### Ti2N (rutile): finding the biaxial strain in the (110) plane that gives a chosen maximum zone-centre phonon frequency without LO shift

The task is to find the biaxial strain in the (110) plane that gives Ti2N (rutile) a maximum zone-centre phonon frequency without LO shift of 615 cm⁻¹, to within 4 cm⁻¹. The maximum zone-centre phonon frequency without LO shift is calculated with MACE-MPA-0 in MACE 0.3.16. Runs are possible at -3, -2, -1 and 0 % and at no other setting.

We begin at 0 %. The result is 565 cm⁻¹. The opening run sat at one end of the range of settings. Its value is too low. This leaves only the settings on one side. The search continues with -1 %, which yields 585 cm⁻¹. The target is still ahead. The next setting, -3 %, gives 644 cm⁻¹. A straight line through the last two runs reaches the target at about -2.0 %. The nearest available setting is -2 %, and it gives 612 cm⁻¹. The tolerance is satisfied. The search therefore ends.